Search among crystals of space group R-3m for a target longitudinal speed of sound

Calculations with PBE in SIESTA are made for one candidate at a time to find which of 10 crystals of space group R-3m has a longitudinal speed of sound of 6.50 km/s to within 0.10 km/s. Values of mean atomic mass, available for all candidates, are given in the following table.

```
candidate	mean atomic mass (u)
MgGeN2	31.24
CdSnS2	73.81
Ti2Al3	35.34
SrCdF4	46.00
MgAl	25.64
LiRhO2	35.46
NiO	37.35
BaSnS2	80.04
GaP	50.35
NaHF2	15.50
```

Earlier results for crystals of space group R-3m show that those with a higher mean atomic mass mostly have a lower longitudinal speed of sound. This guides the choice of candidates.

The search begins with Ti2Al3, for which the result is 7.00 km/s. This is too high, so a crystal with a higher mean atomic mass is next: SrCdF4, with 46.00 u. It gives 4.82 km/s. A straight line through the last two results puts the target at a mean atomic mass of about 37.78 u. Of the remaining candidates, NiO (37.35 u) is nearest. It gives 6.48 km/s. This crystal meets the target, and no further candidates need to be checked.